To identify a crystal with an electron affinity of 6.73 eV (tolerance 0.20 eV) among 9 single layers that contain oxygen, candidates were calculated sequentially with r2SCAN in VASP. All calculations used geometries relaxed beforehand with PBE+D3(BJ). Values of band gap for each candidate, from earlier calculations, are listed below.

| candidate | band gap (eV) |
|---|---|
| SnO | 3.38 |
| NiO2 | 1.69 |
| ZrP2H2O6 | 4.90 |
| WMoO4 | 1.25 |
| CdMoTeO6 | 3.55 |
| TeO2 | 2.92 |
| VClO | 0.17 |
| TaVO5 | 2.20 |
| Mg2H2O3 | 3.42 |

The selection uses a trend from earlier results for single layers that contain oxygen: where the band gap is larger, the electron affinity is mostly smaller.

The first candidate is NiO2. Its electron affinity comes out as 7.15 eV.

Too high. Moving to a larger band gap, the next run is TaVO5 (band gap 2.20 eV), with a result of 6.82 eV.

The crystal therefore matches the target, and no further candidates are needed.